**Finding the pressure that gives ZnPbSeS (P4/mmm) the wanted mean nearest-neighbour distance**

We look for the pressure that gives ZnPbSeS (P4/mmm) a mean nearest-neighbour distance of 2.79 Å, within 0.01 Å, using r2SCAN calculations in GPAW. For this exercise, the available settings are limited to 0, 2, 4 and 6 GPa.

The first run, at 0 GPa, gives 2.82 Å.

So far the result is too high, and it is known that pressure usually brings the atoms closer together. The search therefore continues with 2 GPa and obtains 2.79 Å.

This result lies within the tolerance, and the search ends here.